Among 12 crystals of space group Pmn2_1, one with a minimum direct gap of 2.4 eV, within 0.1 eV, is sought. The minimum direct gap is calculated for one candidate after another with r2SCAN in VASP.

Earlier calculations give the following values of the mean nearest-neighbour distance for the candidates.

<table>
<tr><th>candidate</th><th>mean nearest-neighbour distance (Å)</th></tr>
<tr><td>GaBAsN</td><td>1.796</td></tr>
<tr><td>InBAsP</td><td>2.131</td></tr>
<tr><td>FeOF</td><td>1.935</td></tr>
<tr><td>LaAlBi2O6</td><td>1.976</td></tr>
<tr><td>AlBAs2</td><td>2.169</td></tr>
<tr><td>HgSO4</td><td>1.610</td></tr>
<tr><td>CuAgSb2S4</td><td>2.378</td></tr>
<tr><td>Cu3AsS4</td><td>2.253</td></tr>
<tr><td>LaSc2AlO6</td><td>1.951</td></tr>
<tr><td>CdCu2GeS4</td><td>2.295</td></tr>
<tr><td>GaAgHg2S4</td><td>2.388</td></tr>
<tr><td>CuAgSb2Se4</td><td>2.506</td></tr>
</table>

Earlier results for crystals of space group Pmn2_1 indicate that a larger mean nearest-neighbour distance mostly comes with a smaller minimum direct gap, and the candidates are chosen with this in mind.

CuAgSb2S4 is calculated first and yields 1.0 eV. This is too low, so a crystal with a smaller mean nearest-neighbour distance is taken next: LaAlBi2O6, with 1.976 Å. It gives 2.5 eV. This crystal is therefore the one sought, and the search is ended.